## Search over biaxial strain in the (001) plane for the wanted mean nearest-neighbour distance of TaO2F (P4_2/mmc)

This part of the work searches over biaxial strain in the (001) plane for TaO2F (P4_2/mmc) until its mean nearest-neighbour distance matches 1.9909 Å to within 0.0030 Å, using PBE calculations in Quantum ESPRESSO. We can carry out the calculations at -3, -1.5, 0, +1.5 and +3 %, and at no other settings.

First up is the run at 0 %, which gives 1.9652 Å.

Our current value is too low, and stretching a crystal usually moves its atoms apart. That tells us which side to search, so the next setting was +1.5 %, giving 1.9786 Å.

Following a straight line through the last two runs, the target should be near +2.9 %. At +3 %, the nearest setting available, we get 1.9920 Å.

That is within the tolerance, so the search ends here after three runs.

Here are all the runs so far, in the order they were made.

| strain (%) | mean nearest-neighbour distance (Å) |
|---|---|
| 0 | 1.9652 |
| 1.5 | 1.9786 |
| 3 | 1.9920 |